Among 13 crystals of space group C2/m, the aim was a minimum direct gap of 0.892 eV to within 0.100 eV. Each candidate was calculated in turn with PBEsol in SIESTA.

From earlier calculations, the candidates had the following values of volume per atom:

```
candidate   volume per atom (Å³)
Sr2TaAlS6                  21.13
Li4MgGeO4                   9.49
Si5Sn                      22.39
Hf3N4                      12.92
Ge3SnTe4                   27.53
LaMg2TaO6                  13.46
NaCu3S2                    15.91
KCu3S2                     17.19
TaAlN2O                    11.71
In4SiO8                    12.92
TiO2                       11.88
RbCu3S2                    17.97
Sc2Ga2SiO8                 11.56
```

The choice was guided by earlier results for crystals of space group C2/m: a larger volume per atom mostly went with a smaller minimum direct gap. The first candidate was NaCu3S2, with a minimum direct gap of 0.448 eV. To bring the value up, we picked Hf3N4, with a smaller volume per atom of 12.92 Å³, and obtained 0.906 eV. This was the crystal the search had been looking for, found after two runs.